### Adjusting the biaxial strain in the (11-20) plane to obtain a given mean nearest-neighbour distance in TiWGe (P-62m)

To find the biaxial strain in the (11-20) plane for which the mean nearest-neighbour distance of TiWGe (P-62m) is 2.5925 Å (within 0.0004 Å), I ran a series of r2SCAN calculations in VASP. Only -1, -0.5, 0, +0.5 and +1 % can be used as settings.

A first run at 0 % results in 2.5914 Å. The value so far is too low. Since stretching a crystal usually moves its atoms apart, I moved to +1 %, which gave 2.5945 Å. Drawing a straight line through the two most recent results puts the target at roughly +0.35 %. The nearest setting I can use is +0.5 %. It gives 2.5926 Å. The value is within the tolerance, so the search was complete after three runs.